Biaxial strain in the (001) plane required for a target density in Mn2SnS4 (Cmmm)

The aim is to find the biaxial strain in the (001) plane at which Mn2SnS4 (Cmmm) has a density of 4.43 g/cm³, to within 0.02 g/cm³. Calculations were performed with PBEsol using VASP. The search is restricted to the computed settings, namely -2.4, -1.2, 0, +1.2 and +2.4 %.

The search begins at −1.2 %, where the result is 4.59 g/cm³. As stretching a crystal usually lowers its density, and the value obtained so far was too high, the search continued with +1.2 %. The result was 4.43 g/cm³. As the result falls within the tolerance, the search is complete.